# Selecting a crystal with a prescribed volume per atom from crystals of two elements

Which of 15 crystals of two elements has a volume per atom of 28.71 Å³, within 0.90 Å³? The volume per atom is calculated with PBE in the unnamed code for one candidate at a time.

The mean atomic mass of each candidate is already known and is listed below.

| candidate | structure | mean atomic mass (u) |
|---|---|---|
| BN | CsCl type | 12.41 |
| GaN | WC type | 41.87 |
| Cs3Pt | Cu3Au type | 148.45 |
| Sn4H | P-43m | 95.17 |
| InH | P6_3/mmc | 57.91 |
| MoTe2 | R3m | 117.05 |
| Ga3O4 | R-3m | 39.02 |
| Al3Ag5 | P6/mmm | 77.54 |
| Ru4B | Im-3m | 83.02 |
| NiCu3 | P-6m2 | 62.33 |
| CdF3 | Im-3m | 42.35 |
| MoTe2 | CdI2 type | 117.05 |
| BeH2 | P6mm | 3.68 |
| TiC | P-6m2 | 29.94 |
| TlMo3 | Cu3Au type | 123.06 |

Among crystals of two elements, a higher mean atomic mass mostly goes with a larger volume per atom, according to earlier results. The search makes use of this.

The calculation for Al3Ag5, taken first, yields 22.56 Å³. This result is too low, so the next candidate has a higher mean atomic mass: Sn4H, with 95.17 u. It gives 23.78 Å³. To raise the value, the next candidate is MoTe2 (R3m), with a higher mean atomic mass of 117.05 u. Its result is 28.78 Å³. This crystal fulfils the condition, which concludes the search.